In this example we had 12 sheets that contain selenium and wanted to find one with an electron affinity of 5.6 eV, within 0.1 eV. We calculated the electron affinity with HSE06+D3 in VASP 6.6.1, one candidate at a time.

We began by looking up the band gap of each candidate, which earlier calculations had already provided. These values are collected here.

```
candidate           form  band gap (eV)
AlIn2Se3    single layer          2.793
MgPSe3      single layer          3.086
In2TeSe         2 layers          1.548
AsSe2       single layer          2.629
ZrSn3Se8        2 layers          0.790
HfSe2           2 layers          1.190
BiSe2           3 layers          1.429
Hf2TiSe4S2  single layer          0.954
Sb2Te2Se    single layer          1.016
Mg2Al2Se5   single layer          2.334
SbSe2       single layer          1.687
Al2Se5          4 layers          2.236
```

We used a trend seen in earlier results for sheets that contain selenium: those with a larger band gap mostly had a smaller electron affinity. This guided which candidate we picked.

We started with Sb2Te2Se. Its electron affinity was 4.3 eV. The last value was too low, so we looked for a smaller band gap. With 0.790 eV, ZrSn3Se8 fit, and it gave 5.6 eV. That was close enough, and we had found the crystal we were after.